At which strain along [010] under uniaxial stress does the maximum zone-centre phonon frequency without LO shift of TaGa (Cmmm) reach 220.41 cm⁻¹, within 0.60 cm⁻¹? Calculations with PBE in VASP 6.6.1 answer this. Only the settings -3, -1.5, 0, +1.5 and +3 % are available for a run, and the search stays within them.

The first run, at 0 %, gives 226.98 cm⁻¹. This is too high, and a single run does not show which way to go. A second run at +1.5 % gives 229.75 cm⁻¹. A straight line through the last two runs reaches the target at about -3.6 %. The nearest available setting is -3 %, and it gives 220.33 cm⁻¹. This meets the target of 220.41 cm⁻¹ within the tolerance, after three runs in total.